This search looks for an effective hole mass of 0.387 mₑ, within 0.050 mₑ, among 8 single layers. Each candidate is calculated in turn, using PW91 in SIESTA.

Below is the band gap for each candidate. These values come from earlier calculations.

| candidate | band gap (eV) |
|---|---|
| SnSe2 | 0.79 |
| ZrSe2 | 0.55 |
| PbCl2 | 3.08 |
| BiTeI | 1.57 |
| HfSe2 | 0.72 |
| YTeI | 2.06 |
| PbI2 | 2.60 |
| ScTeI | 1.43 |

The choice follows a trend seen in earlier results for single layers. When the band gap is larger, the effective hole mass is mostly larger too.

The search begins with PbI2, which gives 1.348 mₑ. The result is above the target. Next is ScTeI, whose band gap is smaller, at 1.43 eV. It gives 0.422 mₑ. The search is complete. This is the crystal it was looking for.